**Tuning the band gap of HfSnSe2S2 (P3m1) by strain along [11-20] under uniaxial stress**

To find the strain along [11-20] under uniaxial stress at which the band gap of HfSnSe2S2 (P3m1) comes to 1.173 eV within 0.010 eV, we ran G0W0@PBE calculations in VASP. Before these calculations, all structures had already been relaxed with r2SCAN+D3(BJ). Calculations could be set up at -2.25, -1.5, -0.75 and 0 % and at no other settings.

We started at 0 %, which gave 1.393 eV. After the first run at the end of the range gave too high a value, the only settings left were on one side of it. We ran −0.75 % next. The result was 1.324 eV. The last two runs, joined by a straight line, pointed to about −2.39 %. The next run was at −2.25 %, the nearest available setting, and gave 1.176 eV. It lay within the tolerance, and the search stopped there.